## A search by change in volume per atom among aluminium-doped crystals that contain mercury

The task is to find, among 12 aluminium-doped crystals that contain mercury, one with a change in volume per atom of -0.322 %, within 0.070 %. Candidates are calculated one by one with MACE-MPA-0 in MACE 0.3.16.

From earlier calculations, the distance to the site's neighbours is known for every candidate. It is listed below.

| candidate | crystal structure | defect | mean distance to neighbours (Å) |
|---|---|---|---|
| GaHg2PtPb2 | R-3m | Al-doped, cell of 24 atoms | 2.906 |
| CdHgS2 | R3m | Al-doped, cell of 28 atoms | 2.301 |
| KHgAs | P6_3/mmc | Al-doped, cell of 24 atoms | 2.503 |
| Zn2CdHgS4 | P3m1 | Al-doped, cell of 32 atoms | 2.329 |
| ZnCdHgTe3 | P3m1 | Al-doped, cell of 24 atoms | 2.682 |
| Cd3Hg3Te4Se2 | Cm | Al-doped, cell of 24 atoms | 2.695 |
| Cd3HgSeS3 | R3m | Al-doped, cell of 32 atoms | 2.359 |
| Cd3Hg3Te2SeS3 | P31m | Al-doped, cell of 36 atoms | 2.516 |
| BeCdHgSe3 | P3m1 | Al-doped, cell of 24 atoms | 2.542 |
| Mg5Hg3 | P6_3/mcm | Al-doped, cell of 32 atoms | 3.039 |
| CaHgGeSe3 | P-6 | Al-doped, cell of 36 atoms | 2.310 |
| CaHg | CsCl type | Al-doped, cell of 32 atoms | 3.279 |

The choice rests on earlier results for aluminium-doped crystals that contain mercury. In these, the distance to the site's neighbours and the change in volume per atom mostly rise together. The first candidate is Al-doped Cd3Hg3Te2SeS3. Its change in volume per atom comes out at -0.850 %. The result is below the target. So the next pick is Al-doped ZnCdHgTe3, with a larger distance to the site's neighbours of 2.682 Å. It gives -1.069 %. For Al-doped ZnCdHgTe3 the value went the wrong way. The rule of thumb failed here. The distance to the site's neighbours is not the only factor. The search continues. Since the result is too low, the next candidate has a larger distance to the site's neighbours. This is Al-doped GaHg2PtPb2, with 2.906 Å. Its result: -0.856 %. Too low. Next comes a crystal with a larger distance to the site's neighbours, Al-doped Mg5Hg3 (3.039 Å). Result: -0.397 %. The last result is too low. So a crystal with a larger distance to the site's neighbours is next: Al-doped CaHg, with 3.279 Å. It gives -0.346 %. That is close enough to -0.322 %. This crystal is the answer.